The question is which biaxial strain in the (001) plane brings the in-plane stress of Nb2W2Mo (Cm) to −9.58 GPa, within 1.00 GPa. Calculations with r2SCAN in VASP 6.6.1 answer it. Runs are possible only at -3, -1.5, +1.5 and +3 %.

First setting: +1.5 %. Result: 5.18 GPa. So far the result is too high. Since more stretching needs more tensile stress, the next setting is −1.5 %. It gave −4.50 GPa.

The linear estimate from the last two runs is about −3.1 %. The closest setting on offer is −3 %. The result is −9.20 GPa. The result lies within the tolerance. No further runs are needed.